**Search for a specific band gap among crystals that contain lutetium**

The aim was to find, among 11 crystals that contain lutetium, a crystal whose band gap is 1.44 eV to within 0.20 eV. Each candidate was calculated separately using HSE06@PBE in GPAW. The geometries used here come from an earlier relaxation with PBEsol. Below, the candidates are listed with their mean atomic mass, known in advance.

| candidate | mean atomic mass (u) |
|---|---|
| LuAgS2 (I4_1/amd) | 87 |
| Lu3AlO6 (Cm) | 65 |
| LuY3O6 (R3) | 54 |
| LuPO4 (P6_422) | 45 |
| CsLu2AsC (P4mm) | 114 |
| LuTaO4 (P2/c) | 70 |
| LuNbO4 (P-4m2) | 55 |
| NaLuS2 (R-3m) | 66 |
| La2LuYO6 (Pm) | 64 |
| Na3Lu2YS6 (C2/m) | 58 |
| Lu2Pb2O7 (C2/m) | 80 |

Earlier results for crystals that contain lutetium show that those with a higher mean atomic mass mostly have a smaller band gap, and this is used to guide the choice of candidates.

The first candidate is NaLuS2, with a calculated band gap of 3.30 eV. That is too high, so the next candidate should have a higher mean atomic mass: LuAgS2, at 87 u. It gave 1.74 eV. Since the result is above the target, I chose a crystal with a higher mean atomic mass, namely CsLu2AsC (114 u), which gave 1.35 eV. With this result, the crystal sought has been found, after three runs.